For TaNbIn2O8 (P2), the biaxial strain in the (010) plane is varied until the density comes to 7.175 g/cm³ within 0.010 g/cm³. Runs use Quantum ESPRESSO 7.5 with PBEsol. Calculations can be run at -1.5, -0.75, 0, +0.75 and +1.5 % and at no other settings.

At +0.75 %, the first calculation gives 7.220 g/cm³.

It is known that stretching a crystal usually lowers its density. As the value so far is too high, +1.5 % is chosen next and yields 7.168 g/cm³.

The tolerance is met, which completes the search after two runs.

By interpolation, the setting for exactly 7.175 g/cm³ is about +1.399 %.